We look for the pressure that brings the elastic constant C33 of PdO (P4_2/mmc) to 443.29 GPa. A deviation of 7.00 GPa is allowed. The method is PBEsol, in Quantum ESPRESSO 7.5. The choice of setting is limited to 0, 5, 10 and 15 GPa.

First run: 15 GPa. Result: 462.51 GPa. The first run sat at an end of the range. Its value was too high. So only the settings on one side are left. We try 5 GPa next and get 393.57 GPa. A straight line through the last two runs reaches the target at about 12.2 GPa. The nearest available setting is 10 GPa. It gives 428.14 GPa. The search ends without a match. 443.29 GPa falls between the results of the neighbouring settings 10 GPa and 15 GPa, but neither is within the tolerance. The closest is 10 GPa, at 428.14 GPa. Interpolating in a straight line gives about 12.2 GPa.